The aim was to find the biaxial strain in the (0001) plane at which the strain normal to the plane of NaNbO3 (R3m) reached 1.326 %, within 0.100 %. This was determined by calculations with PBE in ABINIT 10.8.3. Only the settings -1.5, -0.75, +0.75 and +1.5 % were accessible to the calculations.

Starting at -0.75 %, the calculation gave a value of 0.630 %.

The current value was too low, and because a crystal that is stretched in a plane usually gets thinner across it, the search turned to the side this implied. At -1.5 % the result was 1.321 %.

This met the target of 1.326 % within the tolerance, and no further runs were made.